We look for the biaxial strain in the (001) plane at which W3Si5Ge (Cm) has a volume per atom of 14.327 Å³. A deviation of up to 0.040 Å³ is accepted. Each run is a PET-OMAD-S calculation with UPET. Runs are only possible at 0, +1.2, +2.4 and +3.6 %.

At +2.4 %, the first calculation gives 14.108 Å³. The last result is too low. The relevant physics is that stretching a crystal usually gives it more volume. +3.6 % lies on the side this suggests. Its result is 14.354 Å³. That is close enough to 14.327 Å³. We stop after two runs. If exactly 14.327 Å³ is needed, interpolation points to about +3.47 %.